### Biaxial strain in the (0001) plane needed for a given mean nearest-neighbour distance in La2VMoN4 (P-6m2)

At which biaxial strain in the (0001) plane does the mean nearest-neighbour distance of La2VMoN4 (P-6m2) reach 2.247 Å, within 0.001 Å? Calculations with PBE in VASP answer this. We can run at 0, +1, +2 and +3 %. No other settings are possible.

A run at 0 % comes first. It gives 2.238 Å.
The value so far is too low. We know that stretching a crystal usually moves its atoms apart. This points to +2 % as the next setting. It gives 2.256 Å.
A straight line through the two latest points suggests +1.0 %. Running at +1 %, as close as the settings allow, gives 2.247 Å.
This is close enough to the target of 2.247 Å. The search is complete.